Which of 8 crystals of space group Cm has a mean nearest-neighbour distance of 1.859 Å, within 0.020 Å? We calculate the mean nearest-neighbour distance one candidate at a time with r2SCAN in VASP.

Known values of the mean atomic mass for the candidates:

```
candidate,mean atomic mass (u)
ZrSnPb2S6,81.67
Al3Ga3Sb2As4,69.44
Hf2Ta4WC7,96.34
B3SbAsP,43.35
In4BiSbP2,106.50
LuAlGa2O6,43.74
Zn5HgTe6,107.76
ZrHfTi2Si8,49.18
```

For crystals of space group Cm, those with a higher mean atomic mass mostly have a larger mean nearest-neighbour distance. We use this to choose the next candidate.

The first candidate is Hf2Ta4WC7. Its mean nearest-neighbour distance comes out as 2.215 Å.

The value is above the target. We move to a lower mean atomic mass and try Al3Ga3Sb2As4 (69.44 u), which gives 2.487 Å.

For Al3Ga3Sb2As4, the value moved away from the target. The mean atomic mass does not explain everything, so we keep searching. Since the result is too high, the next candidate has a lower mean atomic mass: LuAlGa2O6, at 43.74 u, giving 1.857 Å.

This crystal fits, and the search is done after three runs.